To see where the volume per atom of ZrTi3Si4 (Cc) comes to 15.78 Å³ within 0.03 Å³, I varied the biaxial strain in the (001) plane and calculated each case with PET-MAD-S 1.6 in UPET 0.3.1. The settings available to me are -0.75, 0, +0.75 and +1.5 %, and nothing in between.

I started at −0.75 % and got 15.41 Å³. The value so far was too low. Since stretching a crystal usually gives it more volume, I knew which side to go to, and the next run at 0 % gave 15.59 Å³.

From a linear estimate based on the last two results, the target should lie near +0.79 %. I ran the closest available setting, +0.75 %, and got 15.76 Å³. This is close enough to 15.78 Å³, and the search ended with that run.